This part looks for a crystal among 14 crystals of space group P3m1 whose Young's modulus is 275 GPa, with a tolerance of 10 GPa. Candidates are calculated one after the other with SevenNet-0, using SevenNet.

From previous calculations, the volume per atom is known for all of the candidates. These values are collected in the table.

| candidate | volume per atom (Å³) |
|---|---|
| Mg4Zn3NiO8 | 12.235 |
| Zn2Cd2TeSe3 | 28.237 |
| Mn3Ni2PtSb3 | 18.325 |
| WSiC2 | 11.537 |
| VMo7N8 | 10.108 |
| Zn2Be2SeS3 | 18.164 |
| Cd2SbBr | 36.190 |
| Zn2HgTe2Se | 29.826 |
| Zn5PbTe6 | 31.873 |
| AgRh2Ru | 15.066 |
| Zn3HgO4 | 13.693 |
| Zn6TeSe5 | 24.616 |
| NbSi7C8 | 10.927 |
| TiAl2CoNi2 | 12.235 |

Among crystals of space group P3m1, the Young's modulus has mostly been found to decrease as the volume per atom becomes larger in earlier results, so this helped decide which candidate to try next.

The first candidate is WSiC2, and its Young's modulus comes out as 92 GPa. The result lies below the target, so VMo7N8 is tried next, as its volume per atom is smaller (10.108 Å³). It gives 343 GPa. The result lies above the target, so NbSi7C8 is tried next, as its volume per atom is larger (10.927 Å³). It gives 271 GPa. This result is close enough to the target of 275 GPa, so the search ends with this crystal after three runs.